On the biaxial strain in the (001) plane at which TaNbAs2 (Imm2) attains a set density

For TaNbAs2 (Imm2), the biaxial strain in the (001) plane is varied until the density equals 9.81 g/cm³ within 0.03 g/cm³. All runs use r2SCAN in VASP 6.6.1. Only the settings -2.4, -1.2, 0, +1.2 and +2.4 % can be used for runs.

At +1.2 %, the first result is 9.94 g/cm³. The value so far is too high. Since stretching a crystal usually lowers its density, +2.4 % was run next. It gave 9.80 g/cm³. With this, the target of 9.81 g/cm³ is matched within the tolerance. The search ends here. Interpolation between runs puts exactly 9.81 g/cm³ at about +2.31 %.